We search for the biaxial strain in the plane normal to [001] that sets the pressure of MgB2 (P6/mmm) to 2.4 GPa within 0.7 GPa. Each run uses r2SCAN in the unnamed plane-wave code. Calculations are available only at -1.13, -0.61, +0.42, +4.22 and +4.84 %.

At +4.84 %, the first calculation yields −13.0 GPa. The current result is too low. It is known that stretching a crystal lowers the pressure in it. This points to +4.22 %, which yields −11.6 GPa. Fitting a straight line to the last two points gives roughly −1.98 %. The nearest setting we can use is −1.13 %. It returns 3.9 GPa. We draw a straight line through the last two results. It reaches the target at about −0.61 %. At −0.61 %, the nearest option, we obtain 2.1 GPa. This is within the tolerance, so no further run is needed.